This part concerns TaVP2 (C2). Using PET-OMAD-S calculations in UPET 0.3.1, I search for the biaxial strain in the (001) plane at which its in-plane stress is 2.03 GPa, give or take 0.40 GPa. I can only run calculations at the following settings: -1, -0.5, +0.5 and +1 %.

At -0.5 % I get -2.25 GPa. The value so far was too low. Since more stretching needs more tensile stress, I moved to +1 %, on the side this points to, and obtained 4.15 GPa. On a linear estimate through the last two runs, the target lies at about +0.50 %. I used +0.5 %, the nearest available, and obtained 2.13 GPa. That is close enough to the target of 2.03 GPa, and the search ends here.